Calculations with PBEsol in SIESTA were used to determine the strain along [010] under uniaxial stress for which Mg3ZnO4 (Cmmm) reaches a maximum zone-centre phonon frequency without LO shift of 560 cm⁻¹, within 1 cm⁻¹. Calculations are available only at -2.4, -1.6, -0.8 and 0 %, so the answer is limited to these settings.

At 0 %, the starting point, the result is 549 cm⁻¹. With the first run at an extreme setting giving too low a value, there was only one way to go, and -1.6 % was run next, giving 557 cm⁻¹. A linear estimate from the last two runs points to about -2.20 %. We used -2.4 %, as near to this as possible, and found 562 cm⁻¹. No setting meets the tolerance. The target of 560 cm⁻¹ lies between the results at the neighbouring settings -2.4 % and -1.6 %, but neither is close enough. The nearest is -2.4 %, with 562 cm⁻¹, and a straight line between the two results reaches the target at about -2.08 %.